# Selecting from crystals that contain zinc by band gap

This section searches 11 crystals that contain zinc for a band gap of 1.7 eV, within 0.1 eV. Each candidate is calculated in turn with PBEsol in Quantum ESPRESSO.

The table shows the formation energy for each candidate. These values were obtained in earlier calculations.

| candidate | structure | formation energy (eV/atom) |
|---|---|---|
| Zn5Cd2Te6S | R3m | −0.3872 |
| LiZnAl | P4mm | 0.0079 |
| Zn3Cd2O5 | R3m | −1.2344 |
| ZnNiAg | P-62m | 0.1047 |
| Mg2ZnO3 | P-3m1 | −2.3127 |
| Zn4CdSe4S | Imm2 | −0.6627 |
| ZnHg3Se2S2 | Cm | −0.2992 |
| ZnCd2SeS2 | Imm2 | −0.6521 |
| Rb2K2ZnP2 | R3m | −0.3631 |
| ZnSn2F6 | Immm | −2.1816 |
| Zn2PdPtO4 | R-3m | −0.8030 |

The choice of candidates is guided by earlier results. For crystals that contain zinc, those with a higher formation energy mostly have a smaller band gap.

The first run is for ZnHg3Se2S2. It gives 0.0 eV. This result is too low. A crystal with a lower formation energy is therefore next. This is Zn3Cd2O5, with a formation energy of −1.2344 eV/atom. It gives 0.0 eV. Too low a value calls for a lower formation energy. The next candidate is Mg2ZnO3, at −2.3127 eV/atom. The result is 3.1 eV. This is above the target. The next crystal is ZnSn2F6, whose formation energy of −2.1816 eV/atom is higher. It gives 2.9 eV. This search found no crystal that meets the target of 1.7 eV. After four runs, the expected formation energy lies between −2.1816 eV/atom and −1.2344 eV/atom. None of the candidates not yet tried has a value there. The closest result came from ZnSn2F6, at 2.9 eV.